Here the question was which of 9 crystals that contain silicon reaches a band gap of 2.94 eV, to within 0.10 eV. The candidates were done one after another with r2SCAN+rVV10 in VASP. For the crystal structures, a relaxation with another method, r2SCAN, was done first. What we did know from the start is the mean atomic mass of each crystal:

| candidate | structure | mean atomic mass (u) |
|---|---|---|
| ZrSiPb2O6 | Amm2 | 62.97 |
| Pd4Si3Sn2 | Amm2 | 83.04 |
| W3Mo2Si10 | Fmmm | 68.28 |
| HfSiGe2O8 | Pm | 39.99 |
| ZrSiSn2O6 | Amm2 | 45.27 |
| Y2Si2O7 | C2/m | 31.45 |
| Co4Si3Ge | P2_1 | 49.08 |
| ZrSiGe2O6 | Amm2 | 36.06 |
| Ti3MoSi3Ge | Pmm2 | 49.55 |

The choice is guided by earlier results for crystals that contain silicon: in those, a higher mean atomic mass mostly came with a smaller band gap. Starting with Ti3MoSi3Ge, the calculated band gap is 0.00 eV. The value is too low. Going to a lower mean atomic mass leads to Y2Si2O7 at 31.45 u, which gives 5.33 eV. From a linear estimate based on the last two results, a mean atomic mass of about 39.57 u is needed. Among the remaining crystals HfSiGe2O8, at 39.99 u, is nearest to that. It gives 2.52 eV. The last two results, joined by a straight line, reach the target at a mean atomic mass near 38.71 u. ZrSiGe2O6 is the nearest remaining candidate, at 36.06 u, and comes out at 2.92 eV. This crystal is the answer, since its result is within the tolerance of the target.